Among 10 crystals of space group Pmmm, the search looks for a maximum zone-centre phonon frequency without LO shift of 702.9 cm⁻¹, allowing 50.0 cm⁻¹. Each candidate is calculated separately with PET-MAD-S 1.6 in UPET. Previous calculations provide the following mean nearest-neighbour distance for the candidates.

| candidate | mean nearest-neighbour distance (Å) |
|---|---|
| ZnAgPt2 | 2.71 |
| Cd3SnTe2Se2 | 2.95 |
| ScTaH2 | 1.93 |
| Hf2TaNbSi4 | 2.64 |
| ScNbH2 | 1.95 |
| LiCdAu2Pt4 | 2.78 |
| ScVH2 | 1.84 |
| TiVGe2 | 2.59 |
| HfTi3C4 | 2.16 |
| ZnCu2Hg | 2.59 |

The choice of the next candidate follows a trend from earlier results for crystals of space group Pmmm: where the mean nearest-neighbour distance is larger, the maximum zone-centre phonon frequency without LO shift is mostly lower. For LiCdAu2Pt4, the first candidate, the maximum zone-centre phonon frequency without LO shift is 394.9 cm⁻¹. Too low. A crystal with a smaller mean nearest-neighbour distance is chosen, TiVGe2 (2.59 Å), and gives 357.0 cm⁻¹. The result for TiVGe2 runs against the expected trend. The mean nearest-neighbour distance does not fully determine the outcome. Further candidates follow. Since the value is below the target, the search moves to a smaller mean nearest-neighbour distance. ScNbH2, at 1.95 Å, yields 1485.0 cm⁻¹. The result exceeds the target. Next comes HfTi3C4, whose mean nearest-neighbour distance is larger at 2.16 Å. Result: 679.4 cm⁻¹. The search ends with this crystal.